Goal: find the thickness of a film with (001) faces that brings the band gap of Na3AsS4 (I-43m) to 2.1 eV within 0.1 eV, using PBEsol calculations in GPAW 26.7.0. My runs are limited to 7, 10.5, 14 and 17.5 Å.

A first calculation at 10.5 Å yields 1.8 eV.
This is below the target, but one run alone does not show the trend. The second run, at 7 Å, gives 2.1 eV.
That is within tolerance, so I stopped there.